Calculations with PBEsol in the unnamed plane-wave code are made, one candidate after another, to find which of 10 crystals that contain cobalt reaches a product of resistivity and mean free path of 8.87 ×10⁻¹⁶ Ω m² within 0.30 ×10⁻¹⁶ Ω m².

Earlier calculations provide the Fermi velocity for every candidate. These values are given in the following table.

```
candidate	mean Fermi velocity (×10⁵ m/s)
Al2CoCu (Heusler)	5.6
Al2CoIr (Heusler)	3.5
Ga2CoCu (Heusler)	5.7
CoSi2 (fluorite)	7.6
TiAlCoRh (P4mm)	2.7
TiAl2Co (P4/mmm)	3.1
In2CoCu (Heusler)	5.5
CoGe (CsCl type)	3.2
CoB (CsCl type)	2.9
AlCo2W (P4/mmm)	3.9
```

Among crystals that contain cobalt, a higher Fermi velocity has generally gone together with a smaller product of resistivity and mean free path in earlier results, and the search makes use of this.

TiAlCoRh is calculated first and gives 14.60 ×10⁻¹⁶ Ω m².

As the result exceeds the target, the next candidate should have a higher Fermi velocity. Al2CoCu, with 5.6 ×10⁵ m/s, gives 7.87 ×10⁻¹⁶ Ω m².

On a linear estimate from the two most recent results, the target corresponds to a Fermi velocity near 5.2 ×10⁵ m/s. The closest remaining candidate is In2CoCu, at 5.5 ×10⁵ m/s. Its result is 8.85 ×10⁻¹⁶ Ω m².

This value agrees with the target of 8.87 ×10⁻¹⁶ Ω m² within the tolerance, so this crystal is the one sought.